## Finding a crystal with a specified maximum atomic spin moment among crystals that contain indium

For 11 crystals that contain indium, the aim is to find one with a maximum atomic spin moment of 1.81 μB (tolerance 0.30 μB). The maximum atomic spin moment was obtained one candidate at a time, using PBE+U in VASP.

Earlier calculations provide volume per atom for all candidates, as summarised below.

| candidate | structure | volume per atom (Å³) |
|---|---|---|
| MnInTl4F9 | Pmc2_1 | 18.54 |
| In2NiO4 | C2 | 12.52 |
| Li4In3CoO8 | C2/m | 10.76 |
| GdIn7Ni2 | I4/mmm | 22.18 |
| Na7GdIn4 | C222_1 | 30.08 |
| Gd2In10Ni | I4/mmm | 26.91 |
| Cr2Ga2In2O9 | Pbam | 12.70 |
| V2In4O7 | P-3m1 | 18.54 |
| V3InO7 | P2_1/m | 12.29 |
| Mn3GaInO6 | Cm | 13.13 |
| Cr2In6SnO8 | Immm | 17.54 |

Since earlier results for crystals that contain indium show that a larger maximum atomic spin moment is mostly found together with a larger volume per atom, the candidates were chosen accordingly.

1. For GdIn7Ni2, taken as the first candidate, 6.95 μB is obtained.
2. This is too high, so a crystal with a smaller volume per atom is taken next: Li4In3CoO8, with a volume per atom of 10.76 Å³. It gives 0.00 μB.
3. Taking the last two results as a straight line, the target corresponds to a volume per atom of roughly 13.73 Å³. Mn3GaInO6 (13.13 Å³) is the nearest remaining candidate, and 4.56 μB is obtained for it.
4. A straight line through the last two results puts the target at a volume per atom of about 11.70 Å³. Of the remaining candidates, V3InO7 comes nearest (12.29 Å³), and it gives 1.88 μB.

This is therefore the crystal that was being looked for, with the target of 1.81 μB met within tolerance.